**Finding the strain along [111] under uniaxial stress that gives Si3N4 (I-43d) a chosen volume per atom**

The aim is to find the strain along [111] under uniaxial stress at which Si3N4 (I-43d) has a volume per atom of 9.59 Å³, within 0.01 Å³. The runs use LDA in VASP. Calculations are available only at -2, -1, 0, +1 and +2 %.

The search starts at 0 %. This gives 9.48 Å³. The last result was too low. In general, stretching a crystal usually gives it more volume. This led to +2 % as the next setting, with a result of 9.59 Å³. This is close enough to the target. The search took two runs in all.